Screening of crystals that contain hafnium for a set formation energy

This search looks among 12 crystals that contain hafnium for a formation energy of -1.76 eV/atom, within 0.10 eV/atom, calculating one candidate at a time with PBE in VASP 6.6.1.

The table below lists the mean nearest-neighbour distance of each candidate, taken from earlier calculations.

```
candidate   structure  mean nearest-neighbour distance (Å)
HfTa         I4_1/amd                               2.9598
HfTi2VO8           P2                               1.9131
SrHfAl2O6      P4/mmm                               1.9905
HfTi3O8          P2/m                               1.9895
HfSi4GeN8         I-4                               1.7770
ZrHfTi2O8        Cmm2                               1.9868
Hf3TiO8          Pmm2                               1.9971
Hf2TiMoSi2     P2_1/m                               2.6143
ZrHf3C3N         Pmmm                               2.3110
Hf2TiGeO8          P2                               1.9446
HfTiN2           P3m1                               2.1901
HfWC2           P-6m2                               2.1535
```

Among crystals that contain hafnium, a larger mean nearest-neighbour distance has mostly gone with a higher formation energy in earlier results. The search uses this as a guide. For the first candidate, Hf2TiMoSi2, the result is -0.72 eV/atom. HfTiN2 follows, as its mean nearest-neighbour distance of 2.1901 Å is smaller and the last result was too high. The result is -1.72 eV/atom. This is within the tolerance of the target, so this crystal is the one sought.